This brief searches 10 crystals that contain praseodymium for a volume per atom of 28.9 Å³ within 0.6 Å³. Candidates are calculated one by one with PBE in VASP. The mean atomic mass of each candidate is already known and is listed below.

| candidate | structure | mean atomic mass (u) |
|---|---|---|
| PrScO3 | Pnma | 46.77 |
| PrW2I2 | P4/nmm | 152.48 |
| PrGaSe2 | P6_3/mmc | 92.14 |
| PrMgH | P4/mmm | 55.41 |
| LiPr3N2 | I4/mmm | 76.28 |
| Pr2B | CdI2 type | 97.54 |
| PrBe3Si | P1 | 39.21 |
| Pr2B | P-62m | 97.54 |
| PrAlF | P4/mmm | 62.30 |
| Pr4Hg | R-3m | 152.85 |

Earlier results for crystals that contain praseodymium show that those with a higher mean atomic mass mostly have a larger volume per atom, which guides the choice. The search starts with LiPr3N2, which gives 24.3 Å³. The result falls short, so a higher mean atomic mass is tried: Pr2B (CdI2 type), at 97.54 u, gives 28.8 Å³. The search ends with Pr2B (CdI2 type): 28.8 Å³, within tolerance, after two runs.